### Searching crystals that contain phosphorus for a given density

Out of 11 crystals that contain phosphorus, which one has a density of 7.88 g/cm³, to within 0.20 g/cm³? I calculated the candidates one by one with PBEsol in VASP.

As a guide, the mean atomic mass of all candidates is listed here.

```json
[
  {"candidate": "In3AuP4 (Pmmm)", "mean atomic mass (u)": 83.2},
  {"candidate": "KNa5P2 (P-6m2)", "mean atomic mass (u)": 27.0},
  {"candidate": "Ga4InAsP4 (R3m)", "mean atomic mass (u)": 59.3},
  {"candidate": "Cu3Hg3P4 (P-43m)", "mean atomic mass (u)": 91.6},
  {"candidate": "TaNb3P4 (Pmmm)", "mean atomic mass (u)": 72.9},
  {"candidate": "Zn3AsP (Cmme)", "mean atomic mass (u)": 60.4},
  {"candidate": "Al4Ga2AsP5 (Cm)", "mean atomic mass (u)": 39.8},
  {"candidate": "Pb3SbP (P2)", "mean atomic mass (u)": 154.9},
  {"candidate": "HfTiCuP3 (Pmm2)", "mean atomic mass (u)": 63.8},
  {"candidate": "In5As3P2 (C2)", "mean atomic mass (u)": 86.1},
  {"candidate": "CdSiP2 (P-4m2)", "mean atomic mass (u)": 50.6}
]
```

Earlier results for crystals that contain phosphorus suggest that a higher mean atomic mass usually goes with a higher density, and we use that to guide the choice.

I started with KNa5P2, whose density comes out as 1.77 g/cm³. That is too low, so the next candidate should have a higher mean atomic mass: Cu3Hg3P4, with 91.6 u. It gives 8.13 g/cm³. A straight line through the last two results puts the target at a mean atomic mass of about 89.1 u. Of the remaining candidates, In5As3P2 is closest, at 86.1 u, and it gives 5.27 g/cm³. To sum up the three runs: the results and the search rule point to a mean atomic mass somewhere between 86.1 u and 91.6 u for the crystal we want. Looking through the candidates not yet tried, none has a mean atomic mass in that interval. The best result so far remains 8.13 g/cm³, for Cu3Hg3P4.